Which of the crystals of space group I-4 reaches a chosen formation energy

We look among 13 crystals of space group I-4 for one whose formation energy equals -1.014 eV/atom to within 0.100 eV/atom. Each candidate in turn receives an r2SCAN+D3(BJ) calculation in the unnamed plane-wave code. The starting point is the volume per atom of each candidate, which earlier calculations supply as follows.

```
candidate   volume per atom (Å³)
NbSbS4                    28.067
NbAsS4                    25.775
Mg2SiGeN4                 11.002
NbPS4                     24.387
Zn2SiGeSb4                27.486
Ba2SiGeN4                 14.921
LiIn2AgTe4                32.976
ZrHfSiGeO8                10.025
CuAu2PS4                  19.207
BeCu2GeTe4                25.124
Zn2SiGeAs4                21.640
ZrHfNbVO8                 10.691
GaAg2BS4                  18.472
```

For crystals of space group I-4, previous results indicate that volume per atom and formation energy mostly rise together, so that a larger volume per atom points to a higher formation energy. This serves as a guide in the search. For LiIn2AgTe4, our first candidate, the calculation yields -0.549 eV/atom. Too high a value calls for a smaller volume per atom. With 28.067 Å³, NbSbS4 fits, and its calculation yields -0.549 eV/atom. Since the result exceeds the target, the next candidate has a smaller volume per atom. We take BeCu2GeTe4 (25.124 Å³) and find -0.177 eV/atom. The rule of thumb fails for BeCu2GeTe4, whose result lies further from the target. The volume per atom therefore does not determine everything, and we carry on. We are above the target and move to CuAu2PS4, whose volume per atom of 19.207 Å³ is smaller. This gives -0.163 eV/atom. Contrary to the rule of thumb, CuAu2PS4 takes us further from the target. The volume per atom alone does not decide the outcome, and the search goes on. We are above the target and move to Ba2SiGeN4, whose volume per atom of 14.921 Å³ is smaller. This gives -1.005 eV/atom. The result meets the target of -1.014 eV/atom, so this crystal is the one sought.